# Search among crystals of space group P-6m2 for a crystal with the wanted Fermi velocity

We search 8 crystals of space group P-6m2 for a Fermi velocity of 2.71 ×10⁵ m/s, within 0.20 ×10⁵ m/s, running r2SCAN in the unnamed plane-wave code on a single candidate at each step. Before these calculations, we relax all crystal structures with PBE.

Below, each candidate appears with its known mean atomic mass.

| candidate | mean atomic mass (u) |
|---|---|
| Cu2BiBr | 104 |
| Cu2SeS | 60 |
| Cd2Bi | 145 |
| ZrNbN2 | 53 |
| Cu2TeSe | 83 |
| Cd2BiBr | 128 |
| Cu2SeO | 56 |
| Ag2SnBi | 136 |

Earlier results for crystals of space group P-6m2 show that those with a higher mean atomic mass mostly have a higher Fermi velocity. This guides the choice of the next candidate.

The first candidate is Cd2Bi, with a Fermi velocity of 9.82 ×10⁵ m/s.

To bring the result down toward the target, we choose a lower mean atomic mass: Cu2SeO with 56 u, giving 2.71 ×10⁵ m/s.

With this result, the crystal matches the target, and the search finishes.